Among 9 crystals of four elements, we seek one whose minimum direct gap equals 0.844 eV within 0.090 eV. The minimum direct gap is computed with rSCAN in GPAW 26.7.0, for a single candidate per run.

Earlier calculations already give the mean nearest-neighbour distance for every candidate. These values are collected in the following table.

```
candidate	mean nearest-neighbour distance (Å)
ZrAl2PbO6 (I-42m)	1.99
AlBPN (P3m1)	1.77
SrZrAl2O6 (I-42m)	1.98
AlBSbP (P3m1)	2.16
MgSnPbTe3 (P3m1)	3.11
GaBSbP (P3m1)	2.16
AlGa2As2P (I-4m2)	2.42
Al6SbAs2P3 (P3m1)	2.42
InBSbP (P3m1)	2.21
```

To guide the choice, we rely on a trend seen in earlier results for crystals of four elements: where the mean nearest-neighbour distance is larger, the minimum direct gap is mostly smaller.

1. For ZrAl2PbO6, the first candidate, the minimum direct gap is 3.051 eV.
2. Too high. The next candidate should have a larger mean nearest-neighbour distance, so we take MgSnPbTe3, whose mean nearest-neighbour distance is 3.11 Å. Result: 0.825 eV.

This crystal is therefore the one we were looking for, and the search ends after two runs.